## Finding a crystal with a target formation energy among crystals of space group P4/mmm

We want to find, among 16 crystals of space group P4/mmm, one with a formation energy of -2.8066 eV/atom (within 0.1000 eV/atom). Each candidate is calculated in turn using r2SCAN in the unnamed code. For each candidate, the known mean atomic mass is given in the following table.

| candidate | mean atomic mass (u) |
|---|---|
| In2ICl | 98.0 |
| SrTa2SnO6 | 66.4 |
| MgPbSeS | 85.6 |
| WMoSe6 | 94.2 |
| Li5ZrAs2N | 32.2 |
| Sr2HfNbO6 | 54.3 |
| IrRu | 146.6 |
| TaNb | 136.9 |
| KLaHf2S6 | 72.7 |
| NaHg2SI | 116.6 |
| Sr2NbBiO6 | 57.3 |
| Sr2NbSnO6 | 48.3 |
| Ba3TaPb2O9 | 76.8 |
| NiPdSn4 | 106.7 |
| LiMgPt6 | 150.2 |
| Ba2RuSnO6 | 59.0 |

To choose the next candidate, it helps that for crystals of space group P4/mmm a higher mean atomic mass has mostly gone with a higher formation energy in earlier results.

1. For the first calculation I took TaNb. The result is -0.0009 eV/atom.
2. This is too high. Going to a lower mean atomic mass leads to Sr2NbSnO6, at 48.3 u, which gives -2.7371 eV/atom.

This crystal matches the target within tolerance, which ends the search.